The aim is to establish, by PBE calculations in GPAW 26.7.0, the biaxial strain in the (0001) plane at which the mean nearest-neighbour distance of Te (P3_121) equals 2.8905 Å to within 0.0007 Å. Runs are limited to -1, -0.5, 0, +0.5 and +1 %, and no intermediate settings are available.

The first run, at -0.5 %, gives 2.8873 Å. That is too low. To establish the direction, a second run at +0.5 % was made, giving 2.8805 Å. Drawing a straight line through the two most recent results puts the target near -0.97 %. At -1 %, the closest available setting, the result is 2.8906 Å. -1 % gives 2.8906 Å, which satisfies the target. In total, three runs were needed.